Find the pressure for which the density of Ag2PdO2 (Immm) equals 8.76 g/cm³, within 0.03 g/cm³. The calculations use r2SCAN and run in VASP 6.6.1. Calculations are available only at 0, 2, 4 and 8 GPa.

First, a run at 0 GPa. This gives 8.62 g/cm³. The value so far is too low. We know that pressure raises the density. So the next setting is 2 GPa, on the side this points to. It gives 8.78 g/cm³. The result lies within the tolerance. We are done after two runs.